## La2O3 (P-3m1): pressure for a specified maximum zone-centre phonon frequency without LO shift

This search finds the pressure for which La2O3 (P-3m1) reaches a maximum zone-centre phonon frequency without LO shift of 466 cm⁻¹, with a tolerance of 1 cm⁻¹. Runs use PBEsol in VASP. Calculations can be set up at 0, 2.5, 5, 7.5 and 10 GPa and at no other settings.

The first run, at 2.5 GPa, gives 447 cm⁻¹.
The first value was too low. A run at 7.5 GPa, made to find the direction, gives 460 cm⁻¹.
From a straight line through the last two points, the target lies near 9.8 GPa. At 10 GPa, the nearest setting, the result is 466 cm⁻¹.
The result lies within the tolerance, and no further runs are needed.